The question here is which of 10 films with (11-20) faces reaches a surface energy of 0.417 J/m², give or take 0.070 J/m². We calculated the surface energy one candidate at a time, using PBEsol in the unnamed plane-wave code. The table below lists the mean nearest-neighbour distance of each candidate, taken from earlier calculations.

| candidate | crystal structure | film | mean nearest-neighbour distance (Å) |
|---|---|---|---|
| MgZnO2(11-20) | R3m | 4.8 Å | 1.890 |
| GeSnTe2(11-20) | R3m | 10.7 Å | 2.811 |
| MgGeN2(11-20) | P3m1 | 6.4 Å | 1.849 |
| Si2GeC(11-20) | P3m1 | 5.1 Å | 1.988 |
| GaInTe2(11-20) | R-3m | 8.5 Å | 2.794 |
| SiC2(11-20) | P3m1 | 4.4 Å | 1.638 |
| CdSnSb2(11-20) | R3m | 6.9 Å | 2.790 |
| Cd4TeS3(11-20) | R-3m | 5.8 Å | 2.687 |
| In2S3(11-20) | R-3c | 13.1 Å | 2.527 |
| CoCu2Ru(11-20) | P3m1 | 7.7 Å | 2.424 |

To pick candidates, we used a trend from earlier results for films with (11-20) faces. There, a larger mean nearest-neighbour distance mostly comes with a lower surface energy.

The first candidate is CoCu2Ru(11-20), and its surface energy comes out as 2.462 J/m². The result is too high. GeSnTe2(11-20), with a mean nearest-neighbour distance of 2.811 Å, is a candidate with a larger mean nearest-neighbour distance, and it gives 0.373 J/m². That is close enough, so this is the one.